At what strain along [0001] under uniaxial stress does the band gap of GaAgO2 (R-3m) reach 2.10 eV, to within 0.01 eV? We answer this with calculations using HSE06 in VASP 6.6.1. Only the settings -0.8, 0, +0.8 and +1.6 % are open to calculation, so the search proceeds over this list alone.

Starting at 0 %, we find 2.04 eV. This is too low, and a single run does not tell us which way to go, so we make a second run at +0.8 %. It gives 1.99 eV.

Drawing a straight line through the last two results, we expect the target near -0.96 %. We therefore run at -0.8 %, the closest setting available, and obtain 2.10 eV. The result lies within the tolerance, and the search for 2.10 eV is complete after three runs.